Which of 9 films that contain phosphorus has an electron affinity of 4.355 eV, within 0.060 eV? We calculate the electron affinity for one candidate at a time with PBE+D3(BJ) in VASP 6.6.1. The geometries were not relaxed in this step, but earlier with PBEsol. For each candidate, the band gap is available from previous calculations and is listed below.

| candidate | crystal structure | film | band gap (eV) |
|---|---|---|---|
| Ga3InP4(010) | Cm | 3.9 Å | 1.82 |
| Al3AsP2(11-20) | P3m1 | 7.8 Å | 1.25 |
| In4SbPN2(100) | – | 8 Å, Sb at the surface | 1.00 |
| Ga5As3P2(11-20) | R3m | 7.9 Å | 1.05 |
| Na3AlP2(001) | Ibam | 9.0 Å | 1.05 |
| K2Be2AsP(11-20) | P-6m2 | 7.6 Å | 1.56 |
| Al2SbP(11-20) | P3m1 | 4.1 Å | 1.69 |
| InP(110) | zinc blende | 12.5 Å | 1.14 |
| AgAsPI(110) | Pmm2 | 5.5 Å | 0.37 |

To choose the next candidate, we rely on a trend seen in earlier results for films that contain phosphorus: a larger band gap mostly comes with a smaller electron affinity.

We start with Ga3InP4(010), which gives 3.683 eV.

That is too low, so next comes a crystal with a smaller band gap: K2Be2AsP(11-20), whose band gap is 1.56 eV. It gives 2.154 eV.

For K2Be2AsP(11-20) the result moved the wrong way, against the rule of thumb, which shows that the band gap does not settle everything. The search continues. To bring the result up, we choose AgAsPI(110), whose band gap is smaller at 0.37 eV. The calculation gives 4.381 eV.

This is the crystal we were looking for, and the search ends here.